### Screening crystals that contain germanium for a target band gap

Which of 9 crystals that contain germanium has a band gap of 5.17 eV, within 0.20 eV? Calculations with HSE03 in VASP are run for one candidate at a time. Before these calculations, all structures had been relaxed with r2SCAN. For each candidate the mean atomic mass is known in advance, as listed below.

```
candidate           mean atomic mass (u)
Mg2Ge2Te3Se2S (Cm)                    77
Si2GeN4 (Pm)                          26
GeSnO4 (P321)                         43
GeSn (zinc blende)                    96
HfGeN2O (Cc)                          59
Mo3Si4Ge2 (C2)                        61
SiGeSn2O8 (Imm2)                      39
Mg2ZnGeO4 (P4/mmm)                    31
TiGeO4 (P321)                         31
```

In crystals that contain germanium, the band gap and the mean atomic mass have mostly varied in opposite directions in earlier results. The search relies on this tendency when choosing candidates.

For the first candidate, Mg2Ge2Te3Se2S, the band gap is 0.50 eV. The value falls short of the target, so the search moves to a lower mean atomic mass. The next candidate, Si2GeN4, has 26 u. It yields 5.03 eV. This crystal meets the target of 5.17 eV within the tolerance. Two runs were needed in total.